**Dependence of the density of Co2Ir (P3m1) on pressure**

This section locates, by PBE calculations in VASP, the pressure for which the density of Co2Ir (P3m1) equals 14.015 g/cm³ within 0.020 g/cm³. Calculations are available only at 0, 1.5, 3 and 6 GPa.

At 0 GPa, the first calculation yields 13.843 g/cm³. It is known that pressure raises the density. As the result was too low, the search moved to 1.5 GPa and obtained 13.929 g/cm³. The linear estimate from the last two runs places the target near 3.0 GPa. We run at 3 GPa, the closest available setting, and obtain 14.015 g/cm³. The result meets the target of 14.015 g/cm³ within the tolerance, ending the search after three runs.